## Finding the biaxial strain in its plane at which CaPb3I8 (single layer) reaches a target maximum zone-centre phonon frequency without LO shift

At which biaxial strain in its plane does the maximum zone-centre phonon frequency without LO shift of CaPb3I8 (single layer) reach 168 cm⁻¹, within 1 cm⁻¹? Runs with r2SCAN+rVV10 in the unnamed code answer this. The choice is limited to 0, +0.75, +1.5 and +3 %, since calculations are possible at these settings and at no others.

The search begins at 0 %, with a result of 180 cm⁻¹. The first run used the setting at one end of the range, and its result was too high. Only settings on one side remain, so the next run used +0.75 %, which gave 177 cm⁻¹.

A linear estimate puts the target at roughly +3.00 %, so the next run is at +3 %, the closest setting. It gives 168 cm⁻¹. This is within the tolerance. The search is complete after three runs.